This search looks for the biaxial strain in the (0001) plane at which the lattice thermal conductivity at 300 K of CaMg2Sb2 (P-3m1) hits 3.92 W/(m K) to within 0.06 W/(m K), using PET-OMat-S as implemented in UPET. Calculations can be done at 0, +1, +2 and +3 %, and at no other setting.

We start at +3 % and get 3.08 W/(m K).

With the first run at an end of the range and its value too low, there is just one side left to search. Next in line is +2 %, giving 3.53 W/(m K).

The linear estimate from the two latest results is about +1.1 %. At +1 %, the nearest available setting, the result is 3.94 W/(m K).

This is close enough to the target of 3.92 W/(m K), and the search stops after three runs.